### Films that contain tellurium: screening by electron affinity

Candidates are 12 films that contain tellurium. Want electron affinity at 3.598 eV, within 0.040 eV. PBE+D3 in CP2K, one at a time. Note on geometry. Relaxed earlier with PBE, a different method. Band gap of the candidates, from earlier calculations:

| candidate | crystal structure | film | band gap (eV) |
|---|---|---|---|
| Cd5Te2Se2S(11-20) | R3m | 8.9 Å | 1.342 |
| ZnCdTeSe(11-20) | R3m | 6.6 Å | 1.565 |
| Cd5Te4S(11-20) | R3m | 6.9 Å | 1.519 |
| MgTe(10-10) | P6_3mc | 4.0 Å | 2.721 |
| Sb4Te3Se3(110) | C2/m | 14.0 Å | 0.610 |
| Bi3SbTe5Se(010) | Cm | 4.3 Å | 1.472 |
| ZnTe(10-10) | – | 11 Å, Te at the surface | 1.570 |
| Si5Te2O8(001) | – | 9 Å, Te at the surface | 1.515 |
| Zn3Te2O(10-10) | – | 11 Å, O at the surface | 0.583 |
| CuBiTeSe(010) | Pmc2_1 | 8.7 Å | 0.157 |
| Zn3Te2Se(10-10) | – | 11 Å, Se at the surface | 1.393 |
| Zn3Te2S(10-10) | – | 11 Å, S at the surface | 1.233 |

Earlier results on films that contain tellurium: as the band gap rises, the electron affinity mostly falls. A larger band gap usually means a smaller electron affinity. This guides which candidate to try. First calculation, CuBiTeSe(010): 4.486 eV. The value is too high. With a larger band gap of 1.515 eV, Si5Te2O8(001) is next and gives 4.046 eV. Too high. Next comes ZnTe(10-10), whose band gap is larger at 1.570 eV. Its result is 3.640 eV. Over target, so larger band gap next. Candidate MgTe(10-10), band gap 2.721 eV. Result: 3.011 eV. Result: none. Wanted a crystal with a band gap between 1.570 eV and 2.721 eV. This follows from the results so far and the rule that guided the search. No remaining candidate has a value there. ZnTe(10-10) was nearest, at 3.640 eV.